Among 10 crystals of space group Fm-3m, we want one whose formation energy comes to -2.96 eV/atom, within 0.10 eV/atom. The calculations use PBEsol in the unnamed plane-wave code, one candidate at a time. Here is the mean atomic mass of each candidate, which is already known:

```
candidate  mean atomic mass (u)
SrMnF6                       32
AlInFe6C2                    50
Ba2LaSbO6                    63
Ba2SiGeO6                    47
YNbCd2O6                     50
Sr2HfTiO6                    50
Na2PdI6                     102
AlRh7                        93
Sr2TaAlO6                    48
LiPt7                       172
```

Here is a helpful pattern from earlier results: among crystals of space group Fm-3m, the mean atomic mass and the formation energy mostly rise together. So we let the mean atomic mass guide our choice.

1. First we calculate Ba2SiGeO6 and get a formation energy of -2.45 eV/atom.
2. Too high. So we look for a lower mean atomic mass and choose SrMnF6, at 32 u. Its result is -2.99 eV/atom.

This crystal matches the target of -2.96 eV/atom, so we are done after two runs.